## Selecting among crystals that contain gallium by their band gap

The aim is to find, among 10 crystals that contain gallium, a crystal whose band gap is 4.903 eV to within 0.100 eV. Candidates were calculated one after another using vdW-DF-C09 in SIESTA. The crystal structures used here had previously been relaxed with PBEsol. For every candidate, the mean atomic mass is known beforehand and given below.

| candidate | mean atomic mass (u) |
|---|---|
| Ca2TaGaN4 (P4mm) | 48.36 |
| Al2Ga2P3Cl3 (C2) | 39.27 |
| YScGaAu (P-43m) | 100.14 |
| GaAlN2 (I-42d) | 31.18 |
| GaInO3 (Cm) | 46.51 |
| Ga3Co (P4/mmm) | 67.03 |
| Al2GaF9 (P4/mmm) | 24.56 |
| AlGa2As3 (Imm2) | 65.20 |
| YSc2GaN4 (Pmmm) | 38.07 |
| TaGaPb2N4 (P4mm) | 90.14 |

Within crystals that contain gallium, the mean atomic mass and the band gap have mostly moved in opposite directions in earlier results, those with a higher mean atomic mass having a smaller band gap. The next candidate is chosen accordingly.

A first calculation on YSc2GaN4 yields 0.486 eV.

To raise the result, a candidate with a lower mean atomic mass is needed. Al2GaF9, at 24.56 u, gives 4.900 eV.

Since the value is within the tolerance, this crystal is identified as the one sought, and no further candidates need to be examined.